We have been determining, by calculation with r2SCAN in VASP 6.6.1, which strain along [110] under uniaxial stress gives SiGeSn2 (P-4m2) a uniaxial stress of −0.401 GPa to within 0.070 GPa. Only the settings -1, -0.5, +0.5 and +1 % were available for runs, and no values between them have been computed.

We began at +1 % and obtained 0.754 GPa. Since more stretching needs more tensile stress, and the value found so far was too high, the search shifted to +0.5 %, where the result was 0.377 GPa. Following a straight line through the previous two results, we expected to meet the target at about −0.53 %. The closest available setting, −0.5 %, gave −0.364 GPa. That is close enough to the target of −0.401 GPa, and no further runs were needed.